Here the search runs over 9 crystals of space group I4/mmm. The aim is a formation energy of -0.66 eV/atom, within 0.09 eV/atom, and each candidate is calculated separately with r2SCAN in VASP. We begin from the mean nearest-neighbour distance of the candidates, available from earlier calculations and listed below.

| candidate | mean nearest-neighbour distance (Å) |
|---|---|
| Cr2Ga | 2.441 |
| Sc2TeO2 | 2.339 |
| CeCu2Si2 | 2.522 |
| SrCu2As2 | 2.628 |
| Hf2Ti3N5 | 2.139 |
| LaO2 | 2.143 |
| GaSe | 2.471 |
| Ca4As2O | 2.572 |
| Hf2N2O | 2.016 |

Earlier results for crystals of space group I4/mmm show that those with a larger mean nearest-neighbour distance mostly have a higher formation energy. This guides the choice of the next candidate.

For Ca4As2O, the first candidate, the calculation gives a formation energy of -1.96 eV/atom. The result lies below the target. We therefore turn to a crystal with a larger mean nearest-neighbour distance, namely SrCu2As2 (2.628 Å), and obtain -0.61 eV/atom. With this, the crystal that matches the target of -0.66 eV/atom has been found.